The volume per atom of SrCaRu2O6 (I-42m) depends on the strain along [100] under uniaxial stress. Which strain along [100] under uniaxial stress gives 12.110 Å³, within 0.008 Å³? SevenNet-0 calculations in SevenNet 0.13.0 are used to find out. Runs are available only at -2, -1, 0, +1 and +2 %.

The search starts at 0 %. The result is 12.182 Å³.

The value so far is too high. Since stretching a crystal usually gives it more volume, the next setting is -2 %. It gives 12.106 Å³. This meets the target of 12.110 Å³. No further runs.